# Tuning the volume per atom of HfVO4 (Pc) by biaxial strain in the (010) plane

To find the biaxial strain in the (010) plane at which HfVO4 (Pc) has a volume per atom of 10.36 Å³ within 0.01 Å³, runs at several settings are calculated with PBEsol in the unnamed code. Calculations are available only at -1.5, -0.75, 0, +0.75 and +1.5 %.

The search begins at 0 %, which gives 10.42 Å³.

So far the value is too high. It is known that stretching a crystal usually gives it more volume, and this points to -0.75 % as the next setting. The calculation there gives 10.36 Å³.

This meets the target of 10.36 Å³ within the tolerance, which ends the search.